Calculations with rVV10 in the unnamed code were used to find the pressure that brings the minimum direct gap of SiHCl2 (P2_1/c) to 4.311 eV within 0.010 eV. Calculations are available only at 0, 2, 4 and 6 GPa.

A first run was made at 0 GPa. It gives 4.405 eV. A value that is too high at the very end of the range leaves only the settings on one side to be tried, and the search accordingly moved to 4 GPa, where the result was 4.227 eV. A straight line through the last two runs reaches the target at about 2.1 GPa. The nearest available setting is 2 GPa, which gives 4.306 eV. The result agrees with the target of 4.311 eV within the tolerance, so no further runs were made.

The following table lists all runs in chronological order.

```
pressure (GPa),minimum direct gap (eV)
0,4.405
4,4.227
2,4.306
```